Choice of pressure for a set volume per atom of Al3Pt2 (P-3m1)

The question is at which pressure the volume per atom of Al3Pt2 (P-3m1) reaches 15.549 Å³, within 0.060 Å³. Calculations with r2SCAN in GPAW answer it. Only the settings 0, 5, 10 and 15 GPa are available for runs.

Run one is at 0 GPa. It gives 16.034 Å³. The value so far is too high. It is known that pressure lowers the volume per atom. The next setting is chosen on the side this points to. That setting is 10 GPa. It gives 15.201 Å³. A straight line through the last two runs reaches the target at about 5.8 GPa. The nearest available setting is 5 GPa. It gives 15.588 Å³. This is close enough to the target. No further runs are needed.